Searching crystals of space group R3m for a wanted shear modulus

Which of 15 crystals of space group R3m has a shear modulus of 42 GPa, within 2 GPa? We calculate the shear modulus for one candidate at a time with MACE-MPA-0 in MACE. Earlier calculations give the volume per atom of each candidate, as listed below.

| candidate | volume per atom (Å³) |
|---|---|
| TiCrSiN | 11.41 |
| Hf4TeS7 | 24.37 |
| Al7GaAu4 | 18.67 |
| CdPbTeSe | 29.39 |
| ZnAlGa3CdO8 | 11.09 |
| LaLuBiAs | 29.58 |
| Cd4Te2SeS | 32.47 |
| Al4Bi3AsO12 | 11.80 |
| NbVSiC | 13.06 |
| B5Sb2AsP2 | 14.82 |
| Cu4PbP10 | 18.68 |
| RbK3SeS4 | 32.99 |
| LiAlTe2 | 30.15 |
| Ga2In3AsP4 | 24.98 |
| GaIn3Sb4 | 34.54 |

Among crystals of space group R3m, earlier results indicate that the volume per atom and the shear modulus tend to move in opposite directions. This is used to guide the choice.

The first candidate is LaLuBiAs, with a shear modulus of 34 GPa. That is too low, so we turn to a crystal with a smaller volume per atom: Ga2In3AsP4, whose volume per atom is 24.98 Å³. It gives 30 GPa. Contrary to expectation, Ga2In3AsP4 takes us further from the target. The volume per atom is evidently not the whole story, and the search continues. Since the result is below the target, the next candidate should have a smaller volume per atom. We pick Al7GaAu4 (18.67 Å³), which gives 42 GPa. That makes it the crystal the search was after, and it ends after three runs.